For LiGa3 (Cu3Au type), we look for the biaxial strain in the (111) plane at which the maximum zone-centre phonon frequency without LO shift comes to 315.48 cm⁻¹, allowing a deviation of 1.00 cm⁻¹. Each run uses PBE in GPAW 26.7.0. Calculations are available only at the following settings: -2.4, -1.6, -0.8 and 0 %.

The first run, at 0 %, gives 296.34 cm⁻¹. Our first choice was an extreme setting, and it produced a value that is too low. Only one side of the range is left to search. Running -0.8 % gives 305.19 cm⁻¹.

From a linear estimate based on the last two results, the target lies near -1.73 %. At -1.6 %, the closest setting, the result is 314.87 cm⁻¹. Here the result meets the target within the tolerance, and the search is complete after three runs.

All of the runs discussed in the steps above are summarised in the table that follows, in the order they were made.

```
strain (%)  max. phonon at Γ, no LO shift (cm⁻¹)
0                                         296.34
-0.8                                      305.19
-1.6                                      314.87
```